Goal: find the biaxial strain in the (11-20) plane that gives LiO (P6_3/mmc) a band gap of 2.17 eV, to within 0.01 eV. Method: PBE+D4 in CP2K 2026.2. The atomic positions and cells were first relaxed with PBEsol. Runs are possible only at -3, -1.5, 0, +1.5 and +3 %.

We start at 0 %. The result is 2.25 eV. Too high. With one point the direction is unclear. A second run at +1.5 % gives 2.17 eV. The tolerance is met, and no further run is needed.